Among 12 crystals that contain potassium, the one with a band gap of 1.89 eV, within 0.10 eV, was sought. The band gap was calculated for one candidate at a time with r2SCAN+D3(BJ) in VASP 6.6.1. The geometries were taken from an earlier relaxation with r2SCAN. The following table gives the known mean atomic mass of every candidate.

| candidate | structure | mean atomic mass (u) |
|---|---|---|
| K3Ag3Bi2 | P-6m2 | 107.36 |
| KHg2 | Imma | 146.76 |
| CsKGe2Br6 | Pm | 79.67 |
| KNaSb2O6 | R3 | 40.16 |
| KCu4Se3 | P4/mmm | 66.27 |
| K2SnI6 | Fm-3m | 106.48 |
| K5NaTe3 | P-62m | 66.81 |
| CsKF2 | P4/mmm | 52.50 |
| KIn2SbC | P4mm | 80.50 |
| Rb3K3Bi2 | P-6m2 | 98.96 |
| K5NaS3 | P-62m | 34.96 |
| K5NaSe3 | P-62m | 50.60 |

Earlier results for crystals that contain potassium show that those with a higher mean atomic mass mostly have a smaller band gap. This relation was used to guide the choice of candidates. The first candidate is K5NaTe3, whose band gap was calculated as 1.55 eV. This result is too low, so a candidate with a lower mean atomic mass was taken next: KCu4Se3, with a mean atomic mass of 66.27 u. It gave 0.00 eV. The result for KCu4Se3 moved away from the target, contrary to the rule of thumb, so the mean atomic mass does not alone determine the outcome. The search was continued. As the value fell short of the target, K5NaS3, whose mean atomic mass is lower at 34.96 u, was calculated next and gave 1.89 eV. Since the result corresponds to the target of 1.89 eV, this crystal was taken as the one sought.